Which of 10 point defects in crystals that contain zirconium reaches a change in volume per atom of 3.41 %, within 0.20 %? Candidates are calculated one after another with rev-vdW-DF2 in VASP.

Earlier calculations provide the following distances to the site's neighbours for the candidates.

```
candidate    crystal structure                      defect  mean distance to neighbours (Å)
Zr2HfSe6                 P-31m  Ti-doped, cell of 27 atoms                             2.60
ZrPtSe3S                  P3m1   I-doped, cell of 24 atoms                             2.73
ZrTi2Se3S3                P3m1                    16.7% As                             2.67
ZrMoTe4                  P-6m2                      25% Br                             2.70
ZrHf2Te2Se4               P3m1   P-doped, cell of 36 atoms                             2.56
ZrHfS4                   P-3m1   I-doped, cell of 24 atoms                             2.95
ZrPtTe2S2                   Pm  Br-doped, cell of 24 atoms                             2.72
Zr2HfS6                  P-3m1  Bi-doped, cell of 36 atoms                             2.70
ZrPt2Se6                 P-3m1  As-doped, cell of 36 atoms                             2.53
ZrSe2                CdI2 type  Au-doped, cell of 27 atoms                             2.71
```

Earlier results for point defects in crystals that contain zirconium show that those with a larger distance to the site's neighbours mostly have a larger change in volume per atom. This guides the choice of the next candidate.

ZrTi2Se3S3 with 16.7% As is calculated first and gives −1.45 %. The result is below target. Next is I-doped ZrPtSe3S, with a larger distance to the site's neighbours of 2.73 Å, giving 3.29 %. With this result inside the tolerance, this crystal is the answer. The search ends.